On the biaxial strain in the (100) plane at which Ni2B (I4/mcm) attains a prescribed in-plane stress

To find the biaxial strain in the (100) plane that brings the in-plane stress of Ni2B (I4/mcm) to 7.43 GPa within 0.80 GPa, a series of PET-OMAD-S calculations was run in UPET 0.3.1. Calculations are, however, available only at -2, -1, +1 and +2 %, so the answer must be drawn from these settings alone.

The calculation at +1 % returns 3.73 GPa.
Because more stretching needs more tensile stress, a value that is too low indicates which side of the range to explore. The next run, at +2 %, yields 7.38 GPa.
This falls within the tolerance, and the search concludes after two runs.